## Setting strain along [0001] under uniaxial stress to reach a given volume per atom in Al2GaInO6 (R3)

At which strain along [0001] under uniaxial stress does Al2GaInO6 (R3) have a volume per atom of 10.49 Å³, within 0.01 Å³? To be answered by RPBE calculations in the unnamed code. Runs are available only at -2, -1, 0, +1 and +2 %.

At 0 %: 10.36 Å³. Value so far is too low. Since stretching a crystal usually gives it more volume, the next setting is +1 %, which gives 10.42 Å³.

A line through the last two results gives about +2.2 %. Nearest setting is +2 %, result 10.49 Å³. The result is close enough to 10.49 Å³. Search ends.

Summary of all runs above, oldest first:

\begin{tabular}{lr}
\hline
strain (\%) & volume per atom (Å³) \\
\hline
0 & 10.36 \\
1 & 10.42 \\
2 & 10.49 \\
\hline
\end{tabular}